### Which of the crystals of three elements has the wanted Debye temperature

Here's a search through 15 crystals of three elements for a Debye temperature of 294 K (tolerance 10 K). Each Debye temperature is a WC calculation in SIESTA, done one candidate at a time. Earlier calculations give the following volume per atom for the candidates:

```
candidate     structure  volume per atom (Å³)
GaInN2            P-4m2                13.612
Ga4Sb3P           P-43m                26.832
TaFeSb     half-Heusler                17.227
BaAg2Se2         I4/mmm                24.371
AlInS3              R3c                19.617
SrPb3O4           Pm-3m                17.433
In4Sb3P           P-4m2                32.508
InAu2Sn           P-6m2                22.412
Mg3SnSe4          Pm-3m                22.695
In2HgTe4          I-42m                34.410
GaIn3Sb4          P-43m                33.652
MgCdO2            P-4m2                14.144
YIn2N3            P-3m1                13.338
CuPtSn2           P-3m1                19.566
CaPbF4             R-3m                15.079
```

Looking at earlier results for crystals of three elements, those with a larger volume per atom tend to have a lower Debye temperature. I used that to pick candidates.

First up: In2HgTe4, with a Debye temperature of 158 K. That's below the target. Next is BaAg2Se2, whose volume per atom is smaller at 24.371 Å³, and it gives 210 K. Too low. Moving to a smaller volume per atom, the next candidate is CuPtSn2 (19.566 Å³), which gives 227 K. Too low means going to a smaller volume per atom. For CaPbF4 (volume per atom 15.079 Å³) the result is 292 K. This one meets the target of 294 K, so the search ends here after four runs.